To pin down the thickness of a film with (11-20) faces at which HfMoCN (P3m1) had a work function of 3.933 eV, within 0.010 eV, a series of PBE runs was made in VASP. Only a fixed set of settings was available for the simulations: 4.5, 6, 7.5 and 9 Å.

The first run, at 4.5 Å, gave 3.823 eV. Since the first run, at one end of the settings, had landed too low, the remaining candidates all lay on one side of it. The calculation at 6 Å followed and returned 3.933 eV. The value was within the tolerance of the target, which ended the search after two runs.